Worked example: the biaxial strain in the (100) plane at which K3TaNb2O9 (Cm) reaches a given effective electron mass

For K3TaNb2O9 (Cm) we seek the biaxial strain in the (100) plane that brings its effective electron mass to 0.449 mₑ, allowing a tolerance of 0.001 mₑ. The calculations are run with PBE in CP2K. The crystal structures had been relaxed beforehand with PBEsol. The calculations can be carried out only at the following settings: -2, -1, 0, +1 and +2 %.

The opening run is made at +1 %, and it returns 0.633 mₑ. Since the result is too high and its trend is not yet known, a second calculation is carried out at 0 %, giving 0.501 mₑ. We moved in the right direction but fell short, and the next run is therefore at -1 %. It yields 0.448 mₑ. The target is reached at -1 %, where the value is 0.448 mₑ, after three runs. To hit 0.449 mₑ exactly, interpolation between the runs points to a setting of about -0.98 %.

The table that follows lists each run in turn, in the order in which it was made.

| strain (%) | electron mass (mₑ) |
|---|---|
| 1 | 0.633 |
| 0 | 0.501 |
| -1 | 0.448 |